The question is which of 12 crystals of space group P2_1/m has a band gap of 5.53 eV, within 0.20 eV. The band gap is calculated for one candidate at a time with PBEsol in CP2K. These calculations start from structures relaxed with r2SCAN. Already known for all candidates is the mean atomic mass. It appears in the table.

| candidate | mean atomic mass (u) |
|---|---|
| HfTiSi2 | 71 |
| SrTiO3 | 37 |
| BaTeO3 | 63 |
| Ag3SnP7 | 60 |
| Ge2SiN4 | 33 |
| KClO3 | 25 |
| TaNbO5 | 51 |
| MgMnO2 | 28 |
| HfTiSiGe | 82 |
| NiPt3Si4 | 95 |
| Ta3NbC2 | 110 |
| TaNb3N4 | 64 |

The choice of candidate follows a rule for crystals of space group P2_1/m. In earlier results, a higher mean atomic mass mostly came with a smaller band gap.

For NiPt3Si4, the first candidate, the band gap is 0.00 eV. A result that is too low calls for a lower mean atomic mass. The candidate KClO3 has 25 u. It yields 5.41 eV. The crystal matches the target within the tolerance. No further candidates are needed.